Calculations with PBEsol, performed in FLEUR MaX-R8.1, are used to determine the biaxial strain in the (001) plane at which the minimum direct gap of SiC7 (P-43m) equals 2.23 eV to within 0.03 eV. The crystal structures used in these calculations had previously been relaxed with PBE. Calculations are available only at the following settings: 0, +0.8, +1.6 and +2.4 %.

Starting at +0.8 %, one obtains 2.57 eV.

The result lies above the target. To establish which way to proceed, the calculation is repeated at +1.6 %, with the result 2.39 eV.

A linear estimate from the two latest runs gives approximately +2.31 %. The nearest available setting is +2.4 %, where the result is 2.23 eV.

The result lies within the tolerance, so the search is concluded.

The runs described above are listed below in the order in which they were carried out.

\begin{tabular}{lr}
\hline
strain (\%) & minimum direct gap (eV) \\
\hline
0.8 & 2.57 \\
1.6 & 2.39 \\
2.4 & 2.23 \\
\hline
\end{tabular}